We run VASP 6.6.1 with r2SCAN+rVV10 at several values of the pressure until the density of ScNi2 (cubic Laves) lies within 0.02 g/cm³ of 6.86 g/cm³. The setup permits runs at 0, 2.5, 5 and 10 GPa. No intermediate or further settings enter the calculation.

At 0 GPa, the first calculation yields 6.76 g/cm³. So far the value is too low. We know that pressure raises the density. The next run therefore uses 2.5 GPa and returns 6.86 g/cm³. With this result inside the tolerance around the target of 6.86 g/cm³, the search concludes after two runs.